At which biaxial strain in the (001) plane does the in-plane stress of SiGeSn2O8 (Pmmm) reach 3.805 GPa, within 0.500 GPa? We answered this with calculations using AM05 in SIESTA. Calculations are available only at -1, -0.5, +0.5 and +1 %, so the answer is limited to these settings.

A first calculation at +0.5 % yields 2.759 GPa.

Given that more stretching needs more tensile stress, a value that is too low points toward +1 %, and the run there gave 5.371 GPa.

The search ends without a match. The settings +0.5 % and +1 % are neighbours, and the target of 3.805 GPa falls between their results, yet both miss the tolerance. The closest result, 2.759 GPa, comes from +0.5 %. Interpolating linearly between the two suggests about +0.70 %.